The task was to find which of 9 crystals of space group Cm has a band gap of 2.0 eV, within 0.1 eV. The band gap was calculated for one candidate at a time with rSCAN in VASP 6.6.1.

The mean nearest-neighbour distance of each candidate was already known from earlier calculations and is listed below.

```
candidate	mean nearest-neighbour distance (Å)
WMoSbAsP2	2.4210
SiGe7	2.4328
ZrHfPb2Se6	2.5945
Mg2In2CdSiO8	1.9238
GePb3C2	2.3840
Ta3BiN4O4	1.9660
Al3AgSn	2.8037
Ga4As3P	2.4071
AlGaIn3As3P2	2.4740
```

The choice was guided by earlier results for crystals of space group Cm, among which a larger mean nearest-neighbour distance mostly went with a smaller band gap. The first candidate was ZrHfPb2Se6, with a band gap of 1.1 eV. With the result too low, the search moved to a smaller mean nearest-neighbour distance: GePb3C2 (2.3840 Å), which gave 0.0 eV. GePb3C2 did not follow the rule of thumb: its result moved away from the target. The mean nearest-neighbour distance alone was therefore not decisive, and further candidates were calculated. With the result too low, the search moved to a smaller mean nearest-neighbour distance: Mg2In2CdSiO8 (1.9238 Å), which gave 2.0 eV. The result met the target of 2.0 eV within the tolerance, so this was the crystal being sought.